Question: which biaxial strain in the (0001) plane gives TaS2 (R3m) a maximum zone-centre phonon frequency without LO shift of 405.40 cm⁻¹, within 0.50 cm⁻¹? It is answered by runs with rev-vdW-DF2 in CP2K. Results can be obtained for -2, -1, 0, +1 and +2 %, and for no other settings.

The first run, at −1 %, gives 402.96 cm⁻¹. The result lies below the target. To find the direction, a second run is made at +1 %: 398.07 cm⁻¹. From the last two runs, a linear estimate gives about −2.0 %. Of the settings available, −2 % is nearest: 405.19 cm⁻¹. That result is close enough to the target of 405.40 cm⁻¹, and the search stops after three runs.